## Searching over pressure for a target change in volume per atom in SrS (rock salt)

The task is to find the pressure at which SrS (rock salt) has a change in volume per atom of -3.9 %. A result within 0.4 % counts. We use PBE in GPAW. Runs are possible at 2, 4, 6 and 8 GPa, and at no other setting.

Run one, at 6 GPa, gives -9.5 %.
The value is below the target. With a single point we cannot yet see the direction. We try 4 GPa. The result is -6.8 %.
From a straight line through the last two results, we expect the target near 1.9 GPa. The nearest setting on offer is 2 GPa. There we get -3.7 %.
That does it. The setting 2 GPa gives -3.7 %, which meets the target of -3.9 %, after three runs.